Which pressure brings the density of ZrB2 (P6/mmm) to a set value

Using RPBE in VASP, we calculate the density of ZrB2 (P6/mmm) at several values of the pressure until it reaches 6.01 g/cm³, within 0.01 g/cm³. Calculations are available only at 0, 2.5, 5 and 10 GPa, so the answer has to be chosen from among these settings.

Starting at 0 GPa, the result is 5.98 g/cm³. We know that pressure raises the density. With the value so far too low, this tells us to continue with 2.5 GPa, and that run yields 6.05 g/cm³. Since no further setting lies between 0 GPa and 2.5 GPa, and neither of their results is within the tolerance of the target, no setting satisfies the condition. The closest is 0 GPa, which gives 5.98 g/cm³. Linear interpolation between the two results suggests that 6.01 g/cm³ would be met at about 1.1 GPa.